This section shows how to search a set of 11 films that contain arsenic for an ionisation energy of 3.83 eV, within 0.04 eV. The ionisation energy of each candidate is calculated in turn with r2SCAN in the unnamed plane-wave code.

The table below lists the band gap of each candidate, as known from earlier calculations.

```
candidate,crystal structure,film,band gap (eV)
Al3InBAs5(11-20),R3m,3.9 Å,1.81
CoAs2O6(10-11),P-31m,6.1 Å,1.53
LaAs(001),rock salt,9.2 Å,0.16
Al5SbAs3P(11-20),R3m,8.1 Å,1.25
In5AsP3N(010),Imm2,6.1 Å,0.27
Al5As3P2(11-20),R3m,6.0 Å,0.65
BiAsSe(110),Pnma,3.5 Å,0.56
Al3In3Sb2AsP3(10-10),P31m,18.9 Å,0.69
GaIn2As3(11-20),P3m1,4.3 Å,1.87
AlGaInAs3(10-10),P6_3mc,3.5 Å,1.90
Ga2InAs3(100),I-4m2,8.3 Å,1.23
```

Within films that contain arsenic, earlier results show that the ionisation energy is mostly higher when the band gap is larger. This observation guides the choice that follows.

For the first run we choose GaIn2As3(11-20), and obtain 5.40 eV. The result exceeds the target. Following the rule of thumb, we move to a smaller band gap and calculate BiAsSe(110), whose band gap is 0.56 eV. The result is 5.19 eV. Since the value is too high, the next candidate should have a smaller band gap. We take LaAs(001) (0.16 eV) and find 3.80 eV. Since the value lies within the tolerance, this is the crystal we set out to find. In total the search required three runs.